## Share of Sn replaced by Ge needed for a given lattice parameter c in SnO2 (I4_1/amd)

The aim is to find the share of Sn replaced by Ge at which SnO2 (I4_1/amd) has a lattice parameter c of 10.2283 Å, within 0.0600 Å. Method: PBEsol in VASP 6.6.1. The available settings are 0, 25, 50, 75 and 100 %, and no others can be run.

Starting at 25 % gives 9.9704 Å.

That is too low, and one run does not show which way to go. A second run at 0 % gives 10.2640 Å. This meets the target of 10.2283 Å within the tolerance, and the search ends after two runs.